### Finding the pressure that gives AlN (rock salt) a chosen volume per atom

This search looks for the pressure that gives AlN (rock salt) a volume per atom of 8.386 Å³. The tolerance is 0.009 Å³. Each run uses PW91 in GPAW. The search is limited to 0, 1.5, 3 and 6 GPa. Runs cannot be made at any other setting.

The opening run uses 0 GPa. It yields 8.456 Å³. The value so far is too high. It is known that pressure lowers the volume per atom. The next setting is therefore 1.5 GPa. It gives 8.407 Å³. The target is still ahead in the same direction. The next setting is 3 GPa. It yields 8.360 Å³. The search ends without a match. The results for 1.5 GPa and 3 GPa bracket 8.386 Å³. No setting lies between them. Neither is close enough. The best is 1.5 GPa, which gives 8.407 Å³. A line through both results crosses the target near 2.2 GPa.

All runs are collected below. The order is the order of calculation.

```
pressure (GPa)  volume per atom (Å³)
0                              8.456
1.5                            8.407
3                              8.360
```